The density of Hf3Nb5C2N6 (Amm2) is to be brought to 10.05 g/cm³, within 0.02 g/cm³, by adjusting the biaxial strain in the (001) plane. Each run is a PBE calculation in VASP. Only the settings -1, 0, +1 and +2 % may be used for the runs.

At +2 %, the starting point, the result is 9.92 g/cm³.

The last value was too low, and stretching a crystal usually lowers its density. Accordingly, 0 % is tried next and yields 10.16 g/cm³.

Drawing a straight line through the two latest results gives roughly +0.9 %. The run is made at +1 %, the nearest available, and returns 10.04 g/cm³.

The result meets the target within the tolerance, and the search stops here, after three runs.

The runs described above are listed below in the order in which they were carried out.

| strain (%) | density (g/cm³) |
|---|---|
| 2 | 9.92 |
| 0 | 10.16 |
| 1 | 10.04 |